The maximum zone-centre phonon frequency without LO shift of Li3N (P6/mmm) should come to 676 cm⁻¹, within 1 cm⁻¹. The question is which biaxial strain in the (0001) plane achieves this. Runs with PBE in the unnamed plane-wave code are used to find out. Settings are fixed in advance. They are -1, 0, +1 and +2 %, and runs are possible at these only.

At 0 %, the first calculation gives 667 cm⁻¹. That is too low. The direction is not yet known. A second run goes at +2 %. It gives 676 cm⁻¹. The result meets the target of 676 cm⁻¹ within the tolerance. The search stops after two runs.